For TiSnPb2O6 (P4mm), the question is which pressure gives a lattice parameter a of 3.954 Å within 0.003 Å. Each run is an LDA calculation in SIESTA. Calculations are available only at 0, 3, 6 and 12 GPa.

The first run, at 6 GPa, gives 3.931 Å.
The current result is too low, and pressure usually shortens the lattice parameters. The search therefore moves to 3 GPa. This gives 3.947 Å.
The last step went the right way but not far enough, so 0 GPa is next. It gives 3.960 Å.
Neither 0 GPa nor 3 GPa, two neighbouring settings, gives a result within the tolerance, although the target of 3.954 Å lies between them. Setting 0 GPa is closer, with 3.960 Å. The target would be reached at about 1.4 GPa on a straight line between the two.

The runs described above appear in the following table in order of execution.

```
pressure (GPa),a (Å)
6,3.931
3,3.947
0,3.960
```